Question: at which biaxial strain in the (001) plane does BaS (rock salt) reach an in-plane stress of −1.21 GPa, to within 0.10 GPa? The answer comes from r2SCAN+D3(BJ) calculations run in GPAW 26.7.0. Keep in mind that results exist only at -1, -0.5, +0.5 and +1 %.

Starting at +1 %, we get 1.09 GPa.

The value so far is too high. Since more stretching needs more tensile stress, the next setting to try is −0.5 %, which gives −0.61 GPa.

Going by a straight line through the last two runs, the target should be at about −1.03 %. Running at the nearest setting, −1 %, gives −1.26 GPa.

This is close enough to the target of −1.21 GPa, and the search ends after three runs.